**Matching a target minimum direct gap across crystals that contain gallium**

Among 9 crystals that contain gallium, we look for a minimum direct gap of 0.691 eV, within 0.060 eV. One candidate at a time, LDA calculations in FLEUR MaX-R8.1 give the minimum direct gap. We take the structures from an earlier relaxation with PBE+D3(BJ).

The known mean atomic mass of every candidate appears in the following table.

| candidate | structure | mean atomic mass (u) |
|---|---|---|
| Ga3InS4 | P3m1 | 57 |
| GaInS2 | R3m | 62 |
| LiGaCl4 | C2/m | 36 |
| GaInS2 | P3m1 | 62 |
| Ga2TeSe | R3m | 87 |
| GaS | P6_3mc | 51 |
| GaInS2 | Pm | 62 |
| GaInSe2 | P-3m1 | 86 |
| GaN | zinc blende | 42 |

We choose candidates using a trend from earlier results for crystals that contain gallium: where the mean atomic mass is higher, the minimum direct gap is mostly smaller.

1. For GaN, the first candidate, we get 1.685 eV.
2. We need a lower result, so we take GaInS2 (P3m1), with a higher mean atomic mass of 62 u. The calculation gives 0.709 eV.

This crystal matches the target of 0.691 eV, and the search ends.